Search among crystals of space group C2/m for a set formation energy

Task: find which of 14 crystals of space group C2/m has a formation energy of -2.8380 eV/atom, within 0.1000 eV/atom. The formation energy is calculated for one candidate at a time, with PBE in VASP. The candidates and their mean nearest-neighbour distance, as found in earlier calculations, are as follows.

| candidate | mean nearest-neighbour distance (Å) |
|---|---|
| Fe6Co | 2.455 |
| YScSi2O7 | 1.740 |
| Zr4HfN5 | 2.269 |
| Ca2ZrRuO6 | 2.082 |
| Zn4Cu | 2.613 |
| LaYRu4As4 | 2.593 |
| Na2VF6 | 1.948 |
| Ba2LaNbSe6 | 2.772 |
| CrCoB8 | 1.788 |
| LaYRu4Sb4 | 2.746 |
| Mg2Al3GaO8 | 1.867 |
| Al3Ag | 2.853 |
| Sc2O3 | 2.018 |
| Cd2SeS | 2.697 |

For crystals of space group C2/m, earlier results show a trend: those with a larger mean nearest-neighbour distance mostly have a higher formation energy. The search uses this.

We start with LaYRu4As4. Result: -0.7218 eV/atom.

The result is above target. We move to a smaller mean nearest-neighbour distance and pick Na2VF6 (1.948 Å). Result: -2.8366 eV/atom.

The target was -2.8380 eV/atom. This crystal meets it, so the search stops.